Sought: a crystal among 12 films with (11-20) faces with an ionisation energy of 4.964 eV, to within 0.050 eV. Calculations use PBE in the unnamed code, one candidate after another. Each candidate's band gap is known from earlier calculations and appears in the following table.

```
candidate	crystal structure	film	band gap (eV)
Ga2SbP(11-20)	R3m	4.1 Å	1.45
NaBiS2(11-20)	R-3m	4.1 Å	2.29
AlGaBAs3(11-20)	P3m1	9.6 Å	0.64
Cd2TeSe(11-20)	R3m	9.1 Å	1.31
ZnCdTeSe(11-20)	R3m	10.9 Å	1.30
MgCdSe2(11-20)	R3m	10.8 Å	1.81
LaY4N5(11-20)	R-3m	7.0 Å	0.95
MgBe3O4(11-20)	P3m1	5.7 Å	4.10
CdHgSeS(11-20)	P3m1	4.3 Å	1.80
InBPN(11-20)	P3m1	10.1 Å	0.31
MgHgTeSe(11-20)	R3m	11.2 Å	1.12
Cd2Hg2SeS3(11-20)	P3m1	8.5 Å	1.24
```

Among films with (11-20) faces, a larger band gap mostly goes with a higher ionisation energy, according to earlier results. The choice of candidate follows this.

The first calculation, for Cd2Hg2SeS3(11-20), gives 5.845 eV. That lies above the target. Choosing a smaller band gap leads to InBPN(11-20), at 0.31 eV, which gives 4.597 eV. The last two results, joined by a straight line, suggest a band gap of about 0.58 eV. Among the remaining crystals, AlGaBAs3(11-20) at 0.64 eV is closest. It gives 4.962 eV. Its result matches the target of 4.964 eV within the tolerance, and the search stops after three runs.